# Which of the crystals that contain strontium has the required mean nearest-neighbour distance?

We are given 14 crystals that contain strontium and wish to find one whose mean nearest-neighbour distance lies within 0.030 Å of 3.439 Å. The mean nearest-neighbour distance is computed for a single candidate at a time, with PET-OMat-S in UPET. The table lists the candidates together with their mean atomic masses, which are already known.

```
candidate   structure  mean atomic mass (u)
SrZrNi10       P6/mmm                 63.81
Sr2H2BrCl        P4mm                 48.77
SrHfC4           C2/m                 52.36
Sr2TaAlO6      P4/mmm                 47.92
SrBi2O6         P-31m                 66.84
BaSrZrHfO6       P4mm                 59.07
SrPtSi3          I4mm                 73.39
Sr4InBi          P4mm                112.38
Sr2TiTaO6      P4/mmm                 50.01
SrVP2            Cmce                 50.13
Sr2ZrRuO6      P4/mmm                 46.35
BaSrF4         Pmn2_1                 50.16
Sr2TaGaO6       Fm-3m                 52.19
Sr3AsN           Pnma                 70.36
```

For crystals that contain strontium, earlier results indicate that the mean nearest-neighbour distance is mostly larger where the mean atomic mass is higher. We let this steer the search.

For the first candidate, Sr2TiTaO6, we obtain a mean nearest-neighbour distance of 2.147 Å. That is too low, so we turn to a crystal with a higher mean atomic mass: Sr4InBi, whose mean atomic mass is 112.38 u. It gives 3.446 Å. That matches the target of 3.439 Å, so this crystal is the one sought.